Finding a target surface energy among films that contain zinc

Which of the 11 films that contain zinc reaches a surface energy of 1.03 J/m², within 0.05 J/m²? The candidates are calculated in turn with MACE-MPA-0, using MACE.

The mean nearest-neighbour distance of each candidate is known from earlier calculations and is listed in the following table.

| candidate | crystal structure | film | mean nearest-neighbour distance (Å) |
|---|---|---|---|
| ZnAlAsSe(11-20) | R3m | 6.0 Å | 2.42 |
| ZnSn2O5(001) | Cmcm | 5.2 Å | 1.99 |
| ScZnGaO4(11-20) | R3m | 6.5 Å | 1.94 |
| MgZnCdO3(11-20) | P3m1 | 6.6 Å | 1.97 |
| ZnCdHgTe3(010) | Cm | 9.2 Å | 2.71 |
| ZnAl2(10-10) | CdI2 type | 12.1 Å | 2.75 |
| Na2Zn(101) | I4/mcm | 11.2 Å | 2.95 |
| TiZnO3(010) | Pna2_1 | 10.2 Å | 1.90 |
| Mg3ZnO4(110) | P4/mmm | 4.3 Å | 2.12 |
| ZnAg2SnO4(010) | C2/m | 4.8 Å | 2.02 |
| Zn2GaNi3(110) | P4/mmm | 7.9 Å | 2.46 |

Among films that contain zinc, a larger mean nearest-neighbour distance has mostly been found together with a lower surface energy in earlier results. The search makes use of this.

Starting with ZnAg2SnO4(010), the surface energy is found to be 0.83 J/m². This is too low, so a crystal with a smaller mean nearest-neighbour distance is chosen next: TiZnO3(010), with a mean nearest-neighbour distance of 1.90 Å. It gives 1.06 J/m². This crystal is therefore the one that was sought, and the search ends here.